Let's find the biaxial strain in the (0001) plane at which the isotopically pure lattice thermal conductivity at 300 K of GaN (wurtzite) hits 314.5 W/(m K), within 3.0 W/(m K). We use VASP with PBEsol for each run. Keep in mind that runs are possible only at -2.25, -1.5, -0.75 and 0 %, and at no other setting.

Starting at 0 %, we get 290.1 W/(m K). Starting at the edge of the available settings gave a value below what we want. Nothing lies past that edge, so the search can only continue inward, with −1.5 %. That run gives 334.5 W/(m K). A straight line through the two most recent points crosses the target at about −0.82 %. Running at the nearest setting, −0.75 %, gives 313.7 W/(m K). This result is close enough to the target of 314.5 W/(m K), which ends the search.